Determination of the strain along [0001] under uniaxial stress that yields a prescribed band gap in ZnS (R3m)

For ZnS (R3m), the strain along [0001] under uniaxial stress giving a band gap of 2.194 eV within 0.006 eV is searched for, using PBEsol as implemented in VASP. The settings considered here are restricted to -1.5, -0.75, 0, +0.75 and +1.5 %.

The first run, at 0 %, yields 2.141 eV. Since the value is too low and the direction of change is not yet known, a second calculation is carried out at −0.75 %, yielding 2.182 eV.

The change was in the correct direction but insufficient. A run further on, at −1.5 %, yields 2.196 eV. With this value, the target of 2.194 eV is met within the tolerance, so the search was ended after three runs.

In the table below, the runs are reproduced in the order in which they were made.

<table>
<tr><th>strain (%)</th><th>band gap (eV)</th></tr>
<tr><td>0</td><td>2.141</td></tr>
<tr><td>−0.75</td><td>2.182</td></tr>
<tr><td>−1.5</td><td>2.196</td></tr>
</table>